**Target band gap among crystals of three elements**

The search covers 8 crystals of three elements. Band gap is calculated successively with MS-PBEl in VASP 6.6.1 until a value within 0.07 eV of 1.03 eV is found. Crystal structures were relaxed with HSE06 before these calculations.

Each candidate is listed with its known mean atomic mass.

| candidate | structure | mean atomic mass (u) |
|---|---|---|
| HgCN2 | R-3m | 60 |
| MgZnTe2 | I-42d | 86 |
| ZnGeP2 | I-42d | 50 |
| GaAgTe2 | I-42d | 108 |
| CuBSe2 | I-42d | 58 |
| CdCN2 | R-3m | 38 |
| BaNiO2 | Cmcm | 57 |
| InCuTe2 | I-42d | 108 |

The choice of the next candidate follows a trend seen in earlier results for crystals of three elements: a higher mean atomic mass mostly comes with a smaller band gap.

First calculated: ZnGeP2, with a band gap of 1.56 eV.

Too high. Next candidate with a higher mean atomic mass: HgCN2 (60 u), result 0.76 eV.

A straight line through the last two results puts the target at a mean atomic mass of about 57 u. Of the candidates left, BaNiO2 comes nearest, at 57 u, and it gives 1.06 eV.

The crystal sought has been found, after three runs.